Finding the strain along [001] under uniaxial stress that gives Si5SnC6 (Cm) the wanted band gap

The question here is at which strain along [001] under uniaxial stress the band gap of Si5SnC6 (Cm) reaches 1.974 eV, within 0.010 eV. Calculations with PBE in GPAW are used to answer it. Only the settings -0.75, 0, +0.75 and +1.5 % can be used for the calculations.

At 0 %, the first calculation gives 1.956 eV. That is below the target, but one point does not tell which way to go. A run at +1.5 % gives 1.872 eV. The result moved away from the target. The next run therefore goes to the other side, at −0.75 %, and gives 2.004 eV. Since −0.75 % and 0 % are adjacent settings and their results enclose 1.974 eV without meeting the tolerance, no setting satisfies the search. The nearest result, 1.956 eV, belongs to 0 %. Linear interpolation between the two results suggests about −0.28 % for 1.974 eV.